The target is an electron affinity of 4.13 eV for Ge (diamond), with an accepted deviation of 0.03 eV. The required thickness of a hydrogen-capped film with (001) faces is found from a series of PBE calculations in GPAW 26.7.0. No setting other than 4.3, 8.6, 13 and 17.3 Å can be used in a run.

Starting at 4.3 Å, the first result is 3.43 eV.

The first run was made at the extreme setting of the range, and the value obtained there was too low. Only settings on one side remain, so 8.6 Å is run next. It gives 3.78 eV.

The value moved toward the target without reaching it. The setting is therefore advanced further, to 17.3 Å, where 4.11 eV is obtained.

This is within the tolerance around the target of 4.13 eV, and the search is ended after three runs.